# Search among crystals of two elements for a target transverse speed of sound

Which of 12 crystals of two elements has a transverse speed of sound of 2.780 km/s, within 0.100 km/s? To answer this, I calculated the transverse speed of sound of one candidate after another with PET-OMat-S in UPET. For reference, the candidates and their volume per atom, known from earlier calculations, are:

```
candidate    structure  volume per atom (Å³)
MoP            WC type                14.494
Fe3Pt       Cu3Au type                13.058
TaPd3       Cu3Au type                15.693
AlFe         CsCl type                11.883
ZnTe               R3m                29.562
HfIr3       Cu3Au type                15.588
GaAs       zinc blende                23.831
SiC        zinc blende                10.476
CuRh           WC type                13.210
HfNi2      cubic Laves                13.703
AgW3              Immm                16.475
Th2Ag           I4/mcm                28.270
```

To choose among the candidates, I relied on earlier results for crystals of two elements: in these, the transverse speed of sound is mostly lower where the volume per atom is larger.

1. The first candidate is AgW3, whose transverse speed of sound comes out as 2.114 km/s.
2. Since the result falls short of the target, the next candidate has a smaller volume per atom. I took MoP (14.494 Å³) and obtained 4.412 km/s.
3. The last two results, joined by a straight line, point to a volume per atom of about 15.901 Å³. Among those left, TaPd3 is closest, at 15.693 Å³. It yields 1.717 km/s.
4. From a linear estimate based on the last two results, the target corresponds to a volume per atom near 15.220 Å³. The closest remaining candidate is HfIr3, with 15.588 Å³. Its result is 2.790 km/s.

The search therefore ends here, with this crystal as the one sought.